Using the unnamed code with r2SCAN, I looked for the pressure at which the mean nearest-neighbour distance of Cu2Se (Pn-3m) came to 2.2078 Å, allowing a deviation of 0.0020 Å. The set of settings open to calculation was 0, 1.5, 3 and 4.5 GPa, and nothing else.

I started at 0 GPa, which gave 2.2416 Å.

With the result too high, I used the fact that pressure usually brings the atoms closer together to pick the side of the next step. 3 GPa gave 2.2076 Å. That matched the target of 2.2078 Å within the tolerance, so I stopped.